Using GPAW with PBE+D3(BJ), we search for the pressure giving NbSe2 (P6_3/mmc) a lattice parameter a of 3.3801 Å, within 0.0020 Å. The available settings are 0, 1, 2 and 3 GPa, and runs are limited to these.

Starting at 0 GPa, the calculation yields 3.4202 Å. It is known that pressure usually shortens the lattice parameters. As the current value is too high, the search moves to 1 GPa and obtains 3.4060 Å. From a straight line through the two latest results, the target should lie near 2.8 GPa. The closest setting, 3 GPa, gives 3.3794 Å. The target of 3.3801 Å is thus met within the tolerance after three runs.